## Screening crystals of two elements for a prescribed maximum atomic spin moment

Which of the 9 crystals of two elements has a maximum atomic spin moment of 2.47 μB? A result within 0.06 μB is accepted, and the maximum atomic spin moment is obtained for each candidate separately from PBE calculations in SIESTA. Prior to these calculations, each crystal structure was relaxed with PBEsol.

The density of states near the Fermi level of each candidate is known from earlier calculations and is listed in the table below.

| candidate | structure | DOS within 0.2 eV of the Fermi level (states/eV per atom) |
|---|---|---|
| Co2Cu | P2/m | 1.08 |
| Fe3Ni2 | P4/mmm | 0.64 |
| CrO2 | P4_2/mnm | 0.22 |
| FeSb | NiAs type | 0.93 |
| CoRu3 | Pmm2 | 1.00 |
| Fe3Pd | Fm-3m | 0.92 |
| Fe4Ni | C2/m | 0.89 |
| MnGa | P4/mmm | 0.45 |
| CoMo3 | Immm | 1.04 |

For crystals of two elements, earlier results indicate that the maximum atomic spin moment is mostly smaller where the density of states near the Fermi level is higher. This trend is used in choosing the next candidate.

For Fe3Ni2, taken first, the maximum atomic spin moment comes out as 2.54 μB. A value above the target calls for a crystal with a higher density of states near the Fermi level. The choice falls on Fe4Ni (0.89 states/eV per atom), which yields 2.52 μB. This crystal meets the target within the tolerance, and no further candidates are examined after two runs.